## Determination of the share of Ge replaced by Si at which Co3NiGe2 (Pm) attains a prescribed Debye temperature

The task is to find the share of Ge replaced by Si at which the Debye temperature of Co3NiGe2 (Pm) reaches 528.9 K, within 8.0 K. This is answered by calculations with MACE-MPA-0 in MACE. Runs are possible at 25, 50, 75 and 100 %, and at no intermediate or other setting.

Starting at 100 %, the calculation gives 543.2 K. The first run, at the extreme setting, gave a value that was too high, which leaves only one direction open. The run at 75 % comes next and yields 504.0 K. Neither 75 % nor 100 % gives a result within the tolerance, although the target of 528.9 K lies between them and they are neighbours among the available settings. The nearer one is 100 %, with 543.2 K. By linear interpolation, the target would be reached at about 91 %.